### Finding the pressure that gives Ba2TiSnO6 (Pmm2) its wanted mean nearest-neighbour distance

For Ba2TiSnO6 (Pmm2), we search for the pressure that brings the mean nearest-neighbour distance to 2.130 Å, within 0.002 Å. Each run uses PBE in VASP. The available runs use 0, 3, 6, 9 and 12 GPa, and nothing lies in between.

The search begins at 0 GPa, which gives 2.155 Å.

The current result is too high. Since pressure usually brings the atoms closer together, the next run moves to 6 GPa, which gives 2.137 Å.

From a straight line through the last two points, the target lies at about 8.3 GPa. The nearest setting, 9 GPa, gives 2.129 Å.

This meets the target of 2.130 Å within the tolerance, after three runs in total.